### A screen of crystals of four elements for a chosen maximum zone-centre phonon frequency without LO shift

The aim is to find, among 16 crystals of four elements, a crystal with a maximum zone-centre phonon frequency without LO shift of 870 cm⁻¹, accepted within 20 cm⁻¹. Each candidate is calculated separately with PBE, using VASP 6.6.1. The table below lists the mean nearest-neighbour distance of each candidate, taken from earlier calculations.

```
candidate,mean nearest-neighbour distance (Å)
Ba2FeMoO6 (Fm-3m),2.16
ScGa2InSe6 (P-3m1),2.60
ZrTiPd2Sn2 (P-4m2),2.72
AlCoCuIr (F-43m),2.55
ScAlBi2O6 (P-6m2),2.07
MnCoNiPd (Pmm2),2.50
MnAlCoSi (F-43m),2.44
Cs2NaYCl6 (Fm-3m),2.90
ZrWN2O2 (Pc),1.98
KNaGeF6 (F-43m),2.01
SrHgPI (Pmm2),2.86
ScNbN2O (Cmmm),1.96
MnZnSO (P3m1),2.11
TiSi2SnO8 (Pmmm),1.85
YTl2AuCl6 (Fm-3m),2.87
BaSrZr2O6 (Pmm2),2.24
```

For crystals of four elements, earlier results indicate that the maximum zone-centre phonon frequency without LO shift is mostly lower where the mean nearest-neighbour distance is larger. The search uses this to decide which candidate to try.

Starting with ScNbN2O, the calculated maximum zone-centre phonon frequency without LO shift is 829 cm⁻¹. The last result falls short of the target, so TiSi2SnO8 is calculated next, with a smaller mean nearest-neighbour distance of 1.85 Å. It gives 868 cm⁻¹. The search is complete after two runs, because this crystal matches the target within the tolerance.